# Which biaxial strain in the (010) plane gives Si3GeO8 (Immm) the effective electron mass we want?

At which biaxial strain in the (010) plane does the effective electron mass of Si3GeO8 (Immm) reach 0.395 mₑ, within 0.004 mₑ? I answer this with PBEsol calculations in the unnamed plane-wave code. You can choose among -1.5, 0, +1.5 and +3 %, since these are the settings at which runs can be done.

I begin with 0 %, which yields 0.421 mₑ.
Since the result is too high and one run shows no direction, I add a run at -1.5 %. It gives 0.449 mₑ.
A straight line through the last two runs reaches the target at about +1.4 %. The nearest setting available is +1.5 %, and it gives 0.394 mₑ.
That is within the tolerance, which ends the search.